Finding the share of Sc replaced by Y at which Sc2AsTe (R-3m) reaches a target density

The task is to find the share of Sc replaced by Y at which Sc2AsTe (R-3m) has a density of 5.755 g/cm³, to within 0.030 g/cm³. Calculations with MACE-MPA-0, performed in MACE, provide the answer. Calculations can be carried out only at the following settings: 0, 33.3, 50, 83.3 and 100 %.

We begin at 33.3 % and obtain 5.478 g/cm³. Too low so far. To find out which way the value moves, we try 83.3 % and obtain 5.752 g/cm³. This result lies within the tolerance of the target, and the search ends here.